## Minimum direct gap across crystals that contain phosphorus

Goal: find, among 10 crystals that contain phosphorus, a crystal whose minimum direct gap is 2.41 eV within 0.10 eV. Calculations use M06 in VASP 6.6.1, one candidate at a time. Before these calculations, all crystal structures had been relaxed with r2SCAN.

Already available for every candidate is the mean atomic mass, listed here.

\begin{tabular}{lr}
\hline
candidate & mean atomic mass (u) \\
\hline
Al3Ga2P5 (I-4m2) & 37.53 \\
Na2Mg2SbP (P4mm) & 41.22 \\
Al2GaAs2P (I-4m2) & 50.75 \\
Rb2Mg2SbP (P4mm) & 62.05 \\
Al2BP3 (P3m1) & 26.28 \\
AgPN2 (I-42d) & 41.71 \\
CuPN2 (I-42d) & 30.63 \\
NaPN2 (I-42d) & 20.49 \\
K2Mg2SbP (P4mm) & 46.59 \\
Cs2Mg2SbP (P4mm) & 77.86 \\
\hline
\end{tabular}

Previous data on crystals that contain phosphorus link a higher mean atomic mass to a smaller minimum direct gap in most cases, and that steers which candidate comes next.

1. Al2GaAs2P is calculated first and gives 2.83 eV.
2. Too high. Next is Rb2Mg2SbP, which has a higher mean atomic mass (62.05 u), giving 2.39 eV.

Close enough to 2.41 eV. This crystal is the one, found after two runs.